Calculations with PBEsol in GPAW are used to find the strain along [0001] under uniaxial stress at which AlInCu2O4 (P-6m2) has a minimum direct gap of 0.91 eV, to within 0.01 eV. No settings other than -1, 0, +1 and +2 % were considered in the runs.

Starting at −1 %, a value of 1.06 eV is obtained. A value that is too high was obtained in the first run, which used the extreme setting. Only one side is therefore left, and +1 % is run next, giving 0.91 eV. The target of 0.91 eV is met at +1 %, with 0.91 eV, after two runs.